Question: what pressure gives BeO (wurtzite) a minimum direct gap of 7.47 eV, within 0.04 eV? Runs at several settings with PBEsol in VASP answer it. Only the following settings can be run: 0, 5, 10 and 20 GPa.

The first run, at 10 GPa, gives 7.92 eV.

The value is above the target. With a single point the direction is not yet known, so we try 0 GPa next and get 7.47 eV.

The result falls within the tolerance. No further runs are needed.